Finding the strain along [100] under uniaxial stress at which the maximum zone-centre phonon frequency without LO shift of GeO2 (rutile) is 806.39 cm⁻¹, within 0.80 cm⁻¹, took several PET-OMat-S+D3(BJ) calculations in UPET 0.3.1, which I describe below. I should add that I can only run the calculations at -1, 0, +1 and +2 % and at nothing in between.

At 0 %, the first calculation came out at 804.07 cm⁻¹. This was below the target, but with only one run I could not tell which direction to take, so I tried +2 % next and got 791.55 cm⁻¹. This was in the wrong direction, so I switched to -1 %, on the other side, and got 806.87 cm⁻¹. Since this lies within the tolerance, the search was complete after three runs. Interpolating between the runs, exactly 806.39 cm⁻¹ would be reached at about -0.83 %.